# The uniaxial stress of Si2Ge (Cm) as a function of strain along [010] under uniaxial stress: locating the target

The question for Si2Ge (Cm) is at which strain along [010] under uniaxial stress its uniaxial stress reaches 2.3 GPa, within 0.2 GPa. We are answering it with PET-OMAD-S calculations in UPET 0.3.1. The available settings are -2, -1, +1 and +2 %, and nothing in between can be run.

First up is the run at +1 %, which gives 1.2 GPa. So far the result is too low. Since more stretching needs more tensile stress, we moved to +2 % next, and that gave 2.3 GPa. This meets the target of 2.3 GPa within the tolerance, and the search is finished.